At which biaxial strain in the (111) plane does the volume per atom of Fe3RhN (Pm-3m) come to 10.419 Å³, within 0.020 Å³? Calculations with LDA in Quantum ESPRESSO 7.5 give the answer. Keep in mind that runs exist for -1.6, -0.8, 0, +0.8 and +1.6 % only.

Starting at -1.6 %, we obtain 10.040 Å³. At this point the result is too low. It is known that stretching a crystal usually gives it more volume. The search therefore continues with 0 %, and the value becomes 10.238 Å³. The last two runs, joined by a straight line, point to about +1.46 %. The nearest available setting is +1.6 %. It gives 10.424 Å³. Since this is within the tolerance, the search is complete.